This section follows a search for the share of S replaced by Te that brings the mean nearest-neighbour distance of GeSeS (single layer) to 2.6623 Å, with a tolerance of 0.0090 Å, based on SevenNet-l3i5 runs in SevenNet 0.13.0. Runs are available at 0, 25, 50, 75 and 100 % and at no other settings, which means the setting in question can only be one of these.

The first run, at 0 %, gives 2.4844 Å. With the first run placed at an extreme setting and its result too low, the remaining choices all lay on one side of it. The search therefore continued with 25 %, and the result there was 2.5081 Å. The result moved toward the target without reaching it, so the search goes on to 50 %, where the value is 2.5651 Å. From a straight line through the last two runs, the target should be reached at about 93 %. The next run is therefore made at 100 %, the nearest setting available, and gives 2.6657 Å. Since the value is within the tolerance, the search ends at this run, having used four runs in total.